For TiBr2 (single layer), we searched for the strain along a shortest lattice vector under uniaxial stress yielding an electron affinity of 4.22 eV within 0.01 eV, with each run calculated at the r2SCAN level in GPAW 26.7.0. Runs can be carried out only at -1.2, 0, +1.2 and +2.4 %, with no intermediate settings.

The search starts at 0 % with a result of 4.25 eV. This is too high, and since a single run does not show which direction to take, a second run was made at +2.4 %, giving 4.33 eV. According to a linear estimate from the last two runs, the target is reached at about -0.9 %. At -1.2 %, the closest available setting, we find 4.22 eV. Since this is within the tolerance, the search is complete after three runs.

For completeness, every run discussed in this section is collected in the following table in chronological order.

| strain (%) | electron affinity (eV) |
|---|---|
| 0 | 4.25 |
| 2.4 | 4.33 |
| -1.2 | 4.22 |